### Matching a desired Grüneisen parameter within crystals of space group I-4 that contain oxygen

Which of 9 crystals of space group I-4 that contain oxygen has a Grüneisen parameter of 0.24, within 0.05? Candidates are calculated one at a time with PET-OMAD-S in UPET 0.3.1. For each candidate, the bulk modulus has been calculated before. These values are summarised in the table that follows.

| candidate | bulk modulus (GPa) |
|---|---|
| BNO4 | 122.68 |
| Ca2WMoO8 | 81.70 |
| SnSiO4 | 19.57 |
| AlPO4 | 19.07 |
| BAsO4 | 54.29 |
| BaW2PbO8 | 65.03 |
| BaMo2PbO8 | 64.55 |
| BPO4 | 55.43 |
| SrMo2PbO8 | 69.29 |

Among crystals of space group I-4 that contain oxygen, a higher bulk modulus mostly goes with a larger Grüneisen parameter. This is known from earlier results. We use it to choose the next candidate.

The search starts with BAsO4, which gives 0.44.

This result is too high, so the next candidate should have a lower bulk modulus. It is SnSiO4, with a bulk modulus of 19.57 GPa, and gives 0.24.

This value is within the tolerance. The search ends with this crystal, after two runs.